The density of Ge (P6_3/mmc) is to be brought to 4.99 g/cm³, within 0.01 g/cm³, by adjusting the strain along [11-20] under uniaxial stress. Each setting is calculated with PBE using VASP 6.6.1. Calculations are available only at the following settings: 0, +1, +2 and +3 %.

A first calculation at +3 % gives 4.96 g/cm³. As the result to date is too low, and because stretching a crystal usually lowers its density, the search moves to +1 %. This gives 5.03 g/cm³. The last two runs, joined by a straight line, point to about +2.1 %. The nearest setting that can be used is +2 %, giving 4.99 g/cm³. That is close enough to 4.99 g/cm³, and no further runs are made. In total three runs were needed.